The target is a band gap of 1.196 eV for TiSiC2 (R3m), with a tolerance of 0.005 eV, and the setting to be varied is the biaxial strain in the (0001) plane. The calculations are done with PBEsol in the unnamed code. Runs can be carried out only at -2, -1, 0, +1 and +2 %, so the answer has to be found among these settings.

At +2 %, the first run gives a value of 1.276 eV. The search began at one of the two extreme settings, and the value obtained there was too high. This leaves only the settings on a single side as options, and 0 % was run next. It gave 1.223 eV. By a linear estimate from the two most recent runs, the target lies at about -1.0 %. The calculation at the nearest available setting, -1 %, gives 1.196 eV. The value now agrees with the target of 1.196 eV within the tolerance, and the search is complete after three runs.

Each of the runs mentioned above is listed in the table that follows, in the order of calculation.

```
strain (%)	band gap (eV)
2	1.276
0	1.223
-1	1.196
```